Selecting from crystals of space group P3m1 that contain chlorine by minimum direct gap

This brief records a search among 10 crystals of space group P3m1 that contain chlorine for a minimum direct gap of 0.7 eV (tolerance 0.1 eV). Each candidate is calculated in turn with CP2K at the PBE level.

The mean atomic mass of each candidate is already known and is listed below.

```
candidate    mean atomic mass (u)
Na2AuBr2Cl                  73.03
CsAu3SbCl                  146.84
In2Ag4BrCl5                 76.52
Ca2SbCl                     59.34
CsAu3AsCl                  139.03
Na2LiBr2Cl                  41.36
CsAu3PCl                   131.71
Cu2BrCl                     60.61
Mg2PCl                      28.76
Sr2SbCl                     83.11
```

Earlier results for crystals of space group P3m1 that contain chlorine show that those with a higher mean atomic mass mostly have a smaller minimum direct gap. This relation guides the choice of the next candidate.

The first result, for Sr2SbCl, is 1.3 eV. Being too high, the last result points to a higher mean atomic mass. CsAu3PCl, with 131.71 u, is calculated next and gives 0.7 eV. With this result inside the tolerance, the crystal is identified and the search stops.